### Finding a match for a given longitudinal speed of sound in crystals of space group P6/mmm

Which of these 11 crystals of space group P6/mmm has a longitudinal speed of sound of 5.33 km/s, within 0.30 km/s? We calculate the longitudinal speed of sound one candidate at a time, using r2SCAN in GPAW 26.7.0. From earlier calculations, the volume per atom of every candidate is known. It is listed below.

```
candidate	volume per atom (Å³)
YB2	12.12
LaAl3Ag2	19.84
ScB2	10.06
Li2Pt	13.53
Ti	16.97
TaB2	9.14
NbB2	9.22
WB2	8.76
VB2	7.81
Li2Zn	15.16
MoB2	8.75
```

Earlier results for crystals of space group P6/mmm show that a larger volume per atom mostly goes with a lower longitudinal speed of sound. This guides the choice.

The first run is on VB2. It gives 10.98 km/s. The result is above target. We move to a larger volume per atom and pick Ti (16.97 Å³). Result: 6.79 km/s. Above target. Next candidate: LaAl3Ag2, whose volume per atom is larger at 19.84 Å³. Result: 5.20 km/s. That matches the target of 5.33 km/s. This is the crystal sought.